One by one, 13 crystals that contain lanthanum are calculated with LDA in Quantum ESPRESSO 7.5, with the goal of finding a formation energy of −3.479 eV/atom within 0.100 eV/atom. Earlier calculations give the volume per atom of each candidate, as listed in the following table.

| candidate | structure | volume per atom (Å³) |
|---|---|---|
| La4As3P | Pm-3m | 27.5 |
| La3PbTe4 | Pm-3m | 32.4 |
| LaPtSb | half-Heusler | 25.2 |
| LaYRu4Si4 | Cmmm | 16.5 |
| La2GaInO6 | R-3 | 12.4 |
| LaPb3Te4 | Pm-3m | 32.8 |
| La2MnRuO6 | Fm-3m | 11.3 |
| LaSc3N | Pm-3m | 18.7 |
| La2Pd4AsP3 | Amm2 | 17.3 |
| LaAlGe | I4_1md | 22.2 |
| La2AlRuO6 | Fm-3m | 11.1 |
| La2Hf3Ag2O10 | I4/mmm | 13.5 |
| La2ScGaO6 | R-3 | 12.0 |

Among crystals that contain lanthanum, a larger volume per atom has mostly gone together with a higher formation energy in earlier results, and the search makes use of this.

A first calculation on LaPb3Te4 yields −0.638 eV/atom. Since the value is too high, we move to a crystal with a smaller volume per atom, namely La2ScGaO6 at 12.0 Å³. Its result is −3.481 eV/atom. That crystal meets the target within the tolerance, so the search concludes here, having taken two runs.